## Screening point defects in crystals that contain sulfur for a chosen change in volume per atom

We are looking among 16 point defects in crystals that contain sulfur for one with a change in volume per atom of 1.72 %, give or take 0.20 %. Each candidate is calculated separately with PBEsol in the unnamed code.

Earlier calculations give the distance to the site's neighbours of each candidate. The table below lists them.

```
candidate	crystal structure	defect	mean distance to neighbours (Å)
Mg2Zn2SiGeS8	C2/m	Al-doped, cell of 28 atoms	2.42
Ba2CuHgS4	P4/mmm	Bi-doped, cell of 32 atoms	2.58
CuAsS	Pnma	Pb-doped, cell of 48 atoms	2.70
Ga2S3	P6_1	Ge-doped, cell of 30 atoms	2.40
Ta3S5	P1	5% Cl	2.52
Cd4Hg2SeS5	Cm	Te-doped, cell of 36 atoms	2.76
Ag2HgGeTe3S	Cm	As-doped, cell of 32 atoms	2.48
CaHgSO	P6_3mc	25% F, +1.6% biaxial strain in the (0001) plane	2.46
CoSbS	P2_13	P-doped, cell of 48 atoms	2.34
Cu2ZnSnS4	I-4	Pb-doped, cell of 32 atoms	2.74
ThSiS	I4/mmm	P-doped, cell of 30 atoms	2.85
Cd4SeS3	R-3m	Br-doped, cell of 32 atoms	2.88
Mg2Zn2SeS3	P3m1	As-doped, cell of 32 atoms	2.41
CdCuAgSiS4	I-4	Au-doped, cell of 32 atoms	2.47
AlAgS2	P3m1	5.56% Se	2.48
Cd3SeS2	P-3m1	25% Bi	3.13
```

For point defects in crystals that contain sulfur, earlier results point to a pattern: when the distance to the site's neighbours is larger, the change in volume per atom is mostly larger as well. We choose candidates with that in mind.

First up is As-doped Ag2HgGeTe3S, which gives 0.77 %.

The result falls short, so we pick Bi-doped Ba2CuHgS4, whose distance to the site's neighbours is larger at 2.58 Å. We get −2.44 %.

The result for Bi-doped Ba2CuHgS4 moved away from the target, against the rule of thumb, so distance to the site's neighbours is not all that counts. We continue. Since that is too low, we choose Cd3SeS2 with 25% Bi, with a larger distance to the site's neighbours of 3.13 Å, and obtain 6.78 %.

The linear estimate from the last two results is a distance to the site's neighbours of about 2.83 Å. Of those left, P-doped ThSiS is nearest at 2.85 Å: 0.35 %.

A linear estimate through the last two points suggests a distance to the site's neighbours near 2.91 Å. Br-doped Cd4SeS3, with 2.88 Å, is the nearest candidate left, and it gives 1.68 %.

With 1.68 %, Br-doped Cd4SeS3 is within range of 1.72 %. That took five runs.